We look for the biaxial strain in the (001) plane at which Gd2MoSiO8 (I-4) has an in-plane stress of -4.87 GPa, within 0.50 GPa. The runs use PBEsol in VASP 6.6.1. We can only run the calculations at -1.5, -0.75, +0.75 and +1.5 %.

A first calculation at +1.5 % returns 4.32 GPa. So far the result is too high. We know that more stretching needs more tensile stress. This points to +0.75 %, which gives 2.23 GPa.

A linear estimate from the last two runs points to about -1.80 %. We run the nearest setting, -1.5 %, and get -4.81 GPa. The value is close enough. The search ends after three runs.